This page records a search among 14 crystals that contain fluorine for a band gap of 6.9 eV, with a tolerance of 0.3 eV. Each candidate is calculated in turn with PBEsol in ABINIT 10.8.3. The crystal structures were relaxed beforehand with PBE.

Below, each candidate is listed with its known mean atomic mass.

```
candidate,structure,mean atomic mass (u)
LiAgF2,Pmn2_1,38.20
BaSrF4,P4/mmm,50.16
TlO4F,F-43m,47.90
Sr2CaMgF8,I4/mmm,32.63
RbNbF3,cubic perovskite,47.07
KHF2,I4/mcm,19.53
Ca2PbF6,P-3m1,44.59
Rb2BrF,P4/mbm,67.46
SrMgF4,P4/mmm,31.32
AgAuF4,I4/mcm,63.47
AlGaF6,R-3,26.34
Rb2ClF,P4/mbm,56.35
SrCaF4,P4/mmm,33.95
CsPbF3,cubic perovskite,79.42
```

Earlier results for crystals that contain fluorine show that those with a higher mean atomic mass mostly have a smaller band gap, which guides the choice.

The first candidate is LiAgF2, and its band gap comes out as 1.1 eV. The value falls short of the target, which points to a lower mean atomic mass. The next candidate is KHF2, with 19.53 u, giving 6.8 eV. This crystal is the one sought, which ends the search after two runs.